Identifying, among crystals that contain lithium, a crystal with a specified band gap

Among 14 crystals that contain lithium, a crystal is sought with a band gap of 1.013 eV, within a tolerance of 0.200 eV. The band gap of each candidate is calculated in turn with LDA, using VASP.

Previous calculations supply the following values of the mean nearest-neighbour distance for the candidates.

| candidate | structure | mean nearest-neighbour distance (Å) |
|---|---|---|
| Li5GaTeN2 | P4/mmm | 2.07 |
| Li6Zn2Ir6GeSn | Fmm2 | 2.55 |
| Li4GeO4 | Cmcm | 1.84 |
| Li2Bi2Se3S | Imm2 | 2.73 |
| Li2AgBi | Pm-3m | 2.77 |
| LiYS2O8 | Amm2 | 1.59 |
| KLiTe | P4/nmm | 3.01 |
| BaLiTeF | P4/nmm | 2.67 |
| KLiNb2O6 | R3 | 1.99 |
| LiZnP | half-Heusler | 2.43 |
| Li2Zn2GaSb | R3m | 2.62 |
| LiNb2O5 | Cmcm | 1.90 |
| NaLi3H4 | Pm-3m | 2.09 |
| Li4Si3GeO10 | P1 | 1.69 |

In earlier results for crystals that contain lithium, the mean nearest-neighbour distance and the band gap mostly move in opposite directions, those with a larger mean nearest-neighbour distance having a smaller band gap. This serves as a guide to the choice. The first calculation, for Li2AgBi, gives a band gap of 0.000 eV. Since the value falls short of the target, the next candidate should have a smaller mean nearest-neighbour distance. The choice falls on Li6Zn2Ir6GeSn (2.55 Å), which gives 0.000 eV. The result lies below the target. A candidate with a smaller mean nearest-neighbour distance is therefore selected, namely LiZnP, at 2.43 Å, and its calculation yields 1.095 eV. This crystal thus satisfies the criterion, and the search ends here.